This part of the data set looks for a crystal among 14 crystals of three elements whose minimum direct gap is 4.211 eV, to within 0.200 eV. Candidates are calculated one after the other with GLLB-SC in GPAW. Structural relaxation was done in a separate, earlier step with r2SCAN, and the values here were computed on the resulting structures.

Each candidate's mean atomic mass was already known, and these values are collected below.

```
candidate         structure  mean atomic mass (u)
ZnCdSe2                 R3m                  83.9
Na2Zn2O3           P4_32_12                  32.1
HfTiO4               P4/nbm                  48.4
Ge2SiN4              P2_1/m                  32.8
GeSe2O6              P2_1/c                  36.3
GaInO3                  R-3                  46.5
Ge2Bi2Te5                Cm                 133.5
KNaTe                  Pnma                  63.2
KPbBr3     cubic perovskite                  97.2
Al2InN3              Cmc2_1                  35.1
Ga3Sb2P                Imm2                  80.6
Sn4Se3S5                R3m                  72.7
MgHgSe2                 R3m                  95.7
SrSnO3     cubic perovskite                  50.9
```

For crystals of three elements, earlier results show that the mean atomic mass and the minimum direct gap mostly move in opposite directions, with a higher mean atomic mass usually meaning a smaller minimum direct gap. This pattern guided which candidates were tried. Calculating GeSe2O6 first yields a minimum direct gap of 6.456 eV. Being above the target, this calls for a higher mean atomic mass. The next candidate is therefore Sn4Se3S5, whose mean atomic mass of 72.7 u leads to 1.518 eV. From a straight line through the previous two points, the target should correspond to a mean atomic mass of about 52.8 u. The candidate nearest to this is SrSnO3, with 50.9 u, which gives 4.239 eV. That result matches the target of 4.211 eV, so this crystal is the one that was sought.